The target here is a shortest interatomic distance of 2.199 Å for Cu (diamond), accepted within 0.005 Å. Runs at different values of the pressure are calculated with PBEsol in the unnamed code until one meets it. No run can be made at settings other than -2, -1, 0, 0.3, 0.7, 1.5, 3, 5, 7.5 and 10 GPa.

Starting at 0 GPa, the calculation returns 2.265 Å.

The current result is too high. Since pressure usually brings the atoms closer together, the next setting is chosen on the side that corrects this, which is 1.5 GPa. It gives 2.249 Å.

A straight line through the last two runs reaches the target at about 6.19 GPa. The nearest available setting is 5 GPa, which gives 2.218 Å.

From the last two runs, a linear estimate puts the target at about 7.15 GPa. The run is made at 7.5 GPa, the nearest available setting, and gives 2.199 Å.

This result is within the tolerance, so the search ends here.